Matching the density of B2PN (R3m) to a goal through the biaxial strain in the (0001) plane

Using GFN1-xTB in tblite, we look for the biaxial strain in the (0001) plane that brings the density of B2PN (R3m) to 3.003 g/cm³, with a tolerance of 0.010 g/cm³. The available settings are limited to -2, -1, 0, +1 and +2 %.

At 0 %, the first calculation yields 3.082 g/cm³. Our current value is too high, and stretching a crystal usually lowers its density. The search therefore moves to +2 %, which gives 2.982 g/cm³.

Between 0 % and +2 % the value passes the target. Trying +1 %, inside that range, we get 3.030 g/cm³. Neither +1 % nor +2 %, which are neighbours among the settings, gives a result within the tolerance, although the target of 3.003 g/cm³ lies between their results. The closest is +2 %, with 2.982 g/cm³. A straight line between the two points reaches the target at about +1.6 %.